### Selecting from crystals that contain sodium by density

The question here is which of 13 crystals that contain sodium has a density of 5.399 g/cm³, within 0.200 g/cm³. The density is calculated for one candidate at a time with SevenNet-0 in SevenNet 0.13.0.

Each candidate's mean atomic mass is already known and serves as a guide. The values are listed below.

```
candidate      structure  mean atomic mass (u)
Na3N              P6/mmm                    21
Na3YF6             Fm-3m                    27
Ba2NaLaTi4O12     P4/mmm                    41
Na6BrClO2         P4/mmm                    29
Na3Li3Sb2           P3m1                    42
Na2PNO6               Pm                    19
NaPbO2            P4/mmm                    66
BaNa3LuSe4         P-43m                    77
NaLaTi4Pb2O12      P-42m                    48
Na2V3Cl8            R-3m                    37
NaLiNb2O6            R32                    31
NaNbO3               R-3                    33
NaLiAl2O4           C2/m                    18
```

Among crystals that contain sodium, earlier results show that those with a higher mean atomic mass mostly have a higher density. This guides the choice of the next candidate.

1. For Na2V3Cl8, the first crystal calculated, the density is 2.554 g/cm³.
2. Since the result lies below the target, a crystal with a higher mean atomic mass is taken next: NaPbO2, at 66 u, which gives 7.679 g/cm³.
3. The linear estimate from the last two results is a mean atomic mass of about 53 u. Among those left, NaLaTi4Pb2O12 lies closest (48 u) and gives 6.545 g/cm³.
4. This is too high, so the next candidate should have a lower mean atomic mass. The choice is Ba2NaLaTi4O12, whose mean atomic mass is 41 u, and it gives 5.429 g/cm³.

This crystal is therefore the one the search was looking for, and the search ends after four runs.